### Matching a wanted band gap within crystals that contain aluminium

The aim is to find, among 10 crystals that contain aluminium, one whose band gap comes to 2.608 eV, within 0.050 eV. I ran PBE in VASP for one candidate at a time. Each candidate's mean nearest-neighbour distance is known from earlier calculations and is given in the following table.

```
candidate    structure  mean nearest-neighbour distance (Å)
Al5Co2Pt3         C2/m                                 2.53
AlGa3As2P2  I2_12_12_1                                 2.42
Ta3Al5            Pmmm                                 2.77
AlCo2Sb         Pmn2_1                                 2.49
AlGa3InN5         Imm2                                 1.98
AlIn3As2P2        Pmm2                                 2.55
AlGaBiP             Pm                                 2.49
ZnAl2O4            R3m                                 1.91
Al7InP4N4           Cm                                 2.05
Al3In       Cu3Au type                                 3.01
```

Among crystals that contain aluminium, the earlier calculations mostly pair a larger mean nearest-neighbour distance with a smaller band gap. I applied this rule only to crystals that contain aluminium when choosing the next candidate.

I started with Ta3Al5, whose band gap came out as 0.000 eV. Since the result was too low, the next candidate needed a smaller mean nearest-neighbour distance. I chose ZnAl2O4, with 1.91 Å, and got 2.589 eV. The value is close enough to 2.608 eV, so this crystal is the one I wanted, found after two runs.